Target: a band gap of 1.117 eV, within 0.100 eV, among 10 crystals that contain palladium. Candidates are calculated sequentially with HSE06@PBE in GPAW. Before these calculations, all structures had been relaxed with PBEsol.

The table below gives the known mean atomic mass of every candidate.

| candidate | structure | mean atomic mass (u) |
|---|---|---|
| Cs2PdI6 | I4/mmm | 125.96 |
| Rb4PdPtC4 | P-3m1 | 69.14 |
| ZnPdF6 | R-3 | 35.72 |
| Ba2PdH6 | Cmce | 43.01 |
| Ca4PdO6 | R-3c | 32.98 |
| Na2PdF6 | Fm-3m | 29.60 |
| CsRbPdCl6 | F-43m | 59.72 |
| Rb4PdPtC4 | C2/m | 69.14 |
| Li2PdO2 | Immm | 30.46 |
| Cs2PdBr6 | Fm-3m | 94.63 |

For crystals that contain palladium, earlier calculations indicate that a smaller band gap mostly accompanies a higher mean atomic mass. The candidates are ranked accordingly.

The first candidate is Rb4PdPtC4 (C2/m), with a calculated band gap of 2.208 eV.

As the value exceeds the target, a crystal with a higher mean atomic mass is chosen next. This is Cs2PdBr6, at 94.63 u, and the result is 1.613 eV.

Drawing a straight line through the two most recent results points to a mean atomic mass near 115.88 u. We therefore try Cs2PdI6 (125.96 u) and obtain 0.842 eV.

After three runs, the workflow stops without finding a suitable crystal. The rule that guided the search, taken together with the values obtained, places the required mean atomic mass between 94.63 u and 125.96 u. No untried candidate lies within that interval. The nearest value came from Cs2PdI6, with 0.842 eV.